### Finding the strain along [110] under uniaxial stress that gives AlAs (zinc blende) a chosen volume per atom

For AlAs (zinc blende), the volume per atom depends on the strain along [110] under uniaxial stress. We look for the setting that gives 21.54 Å³, within 0.02 Å³, using GFN1-xTB in tblite. Runs can only be made at -3.6, -2.4, -1.2 and 0 %.

The search begins at 0 %, and this run gives 21.71 Å³. Here the result is too high. Since stretching a crystal usually gives it more volume, we can tell where to look rather than guess. The next run uses -1.2 %, and it yields 21.60 Å³.

Drawing a straight line through the last two results, we expect the target near -1.9 %. We run at -2.4 %, the closest setting available, and obtain 21.49 Å³. No setting gives a result within the tolerance. The target, 21.54 Å³, lies between the results for the neighbours -2.4 % and -1.2 %. The closer of these is -2.4 %, at 21.49 Å³. If we interpolate linearly, the target would be reached at about -1.9 %.